Which of the crystals that contain gadolinium has the longitudinal speed of sound we need

The question was which of 8 crystals that contain gadolinium has a longitudinal speed of sound of 4.011 km/s, to within 0.100 km/s. I calculated the longitudinal speed of sound for one candidate at a time with SevenNet-l3i5 in SevenNet. Earlier calculations already give us the mean nearest-neighbour distance for every candidate, listed here:

```
candidate          mean nearest-neighbour distance (Å)
GdBi (rock salt)                                3.2038
Gd4LuSc3O12 (P-1)                               2.1492
LaGd2YO6 (P3m1)                                 2.3452
KGdRu2O6 (P4/mmm)                               2.1232
GdP (rock salt)                                 2.8638
Gd2SeO (R-3m)                                   2.6176
GdSb (rock salt)                                3.1351
GdAs (rock salt)                                2.9462
```

Among crystals that contain gadolinium, a larger mean nearest-neighbour distance usually goes with a lower longitudinal speed of sound, at least in earlier results. That steered which candidates I picked.

For GdP, the first candidate, the longitudinal speed of sound came out as 4.674 km/s.

With the result too high, I turned to GdSb, which has a larger mean nearest-neighbour distance (3.1351 Å), and obtained 3.498 km/s.

Going by a straight line through the last two results, the target should lie at a mean nearest-neighbour distance near 3.0168 Å. I chose GdAs (2.9462 Å), the closest of those not yet tried, and got 3.964 km/s.

This crystal fits the target, so no further candidates needed checking.